To find which of 9 crystals of space group I4_1/amd has a minimum direct gap of 3.4 eV within 0.1 eV, candidates are calculated singly with PBE in CP2K. The table lists the formation energy of each candidate from earlier calculations.

```
candidate,formation energy (eV/atom)
ScAlN2,-1.52
NaLuO2,-2.78
GaAlN2,-0.61
HfTiS4,-1.22
YAlN2,-1.26
BiNO4,-0.17
ZnCdF4,-2.13
CaCrO4,-2.38
LuVS4,-1.23
```

The choice among crystals of space group I4_1/amd is guided by earlier results. Within crystals of space group I4_1/amd, a higher formation energy mostly comes with a smaller minimum direct gap.

The first candidate is HfTiS4, with a minimum direct gap of 1.1 eV. With the value too low, the next candidate is NaLuO2, with a lower formation energy (-2.78 eV/atom). It yields 3.9 eV. Linear estimation places the target at a formation energy near -2.50 eV/atom. Among the candidates left, CaCrO4 lies nearest, at -2.38 eV/atom, and its result is 2.3 eV. Over three runs, no crystal with the wanted formation energy was found. The rule guiding the search, together with the results, puts this value between -2.78 eV/atom and -2.38 eV/atom. None of the untried candidates lies in that interval. NaLuO2 came closest, at 3.9 eV.